Among 16 crystals that contain calcium, one is sought whose band gap is 2.731 eV within 0.200 eV. Calculations with G0W0@PBE in VASP 6.6.1 are run on one candidate after another. Relaxation of the structures was done separately, with LDA. The candidates and their known mean atomic mass are as follows.

| candidate | mean atomic mass (u) |
|---|---|
| CaSnO3 (R3m) | 41 |
| CaSe (rock salt) | 60 |
| CaO (rock salt) | 28 |
| CaSnO3 (cubic perovskite) | 41 |
| CaClF (P4/nmm) | 32 |
| CaZrO3 (P3m1) | 36 |
| RbCaCl3 (cubic perovskite) | 46 |
| CaBe2As2 (P-3m1) | 42 |
| CaSnO3 (Amm2) | 41 |
| CaF2 (fluorite) | 26 |
| SrCaTi2O6 (Fm-3m) | 32 |
| CaSnO3 (P4mm) | 41 |
| CaS (rock salt) | 36 |
| CaTe (rock salt) | 84 |
| Ca5ZnO6 (P-3m1) | 30 |
| BaCaTi2O6 (P4/mmm) | 37 |

Among crystals that contain calcium, a higher mean atomic mass has mostly gone with a smaller band gap in earlier results. That guides the choice here.

We start with CaClF and get 8.838 eV. The result is too high. We move to CaSe, whose mean atomic mass is higher at 60 u, and get 3.521 eV. The last result sits above the target. Next comes CaTe, with its higher mean atomic mass of 84 u, and it gives 2.652 eV. That fits the target of 2.731 eV. The crystal is found after three runs.